### Which of the crystals of space group I-42m has the wanted mean nearest-neighbour distance

Among 10 crystals of space group I-42m, a crystal with a mean nearest-neighbour distance of 2.46 Å, within 0.03 Å, is sought. Each mean nearest-neighbour distance comes from a BEEF-vdW calculation in VASP, done one candidate after another.

Below, the known mean atomic mass is given for each candidate.

<table>
<tr><th>candidate</th><th>mean atomic mass (u)</th></tr>
<tr><td>AlGaIn2Se4</td><td>80</td></tr>
<tr><td>Ga4CN2O</td><td>42</td></tr>
<tr><td>CdCu2SnTe4</td><td>109</td></tr>
<tr><td>HfSn3O8</td><td>55</td></tr>
<tr><td>In4CN2O</td><td>64</td></tr>
<tr><td>TiCu2HgTe4</td><td>111</td></tr>
<tr><td>MgAg2SiSe4</td><td>73</td></tr>
<tr><td>CdCu2SnSe4</td><td>84</td></tr>
<tr><td>Hf3SnO8</td><td>65</td></tr>
<tr><td>MgCu2SiSe4</td><td>62</td></tr>
</table>

Among crystals of space group I-42m, a higher mean atomic mass has mostly gone with a larger mean nearest-neighbour distance in earlier results. The search uses this as a guide.

Starting with Hf3SnO8, the mean nearest-neighbour distance comes out as 2.04 Å.

Since the result is too low, CdCu2SnTe4 is chosen for its higher mean atomic mass (109 u). It gives 2.70 Å.

CdCu2SnSe4 follows, as its mean atomic mass of 84 u is lower and the last result was too high. The result is 2.52 Å.

From a linear estimate through the last two results, the target lies near a mean atomic mass of 76 u. The closest remaining candidate is MgAg2SiSe4, at 73 u, giving 2.46 Å.

This is within the tolerance of the target, so this crystal is the one sought.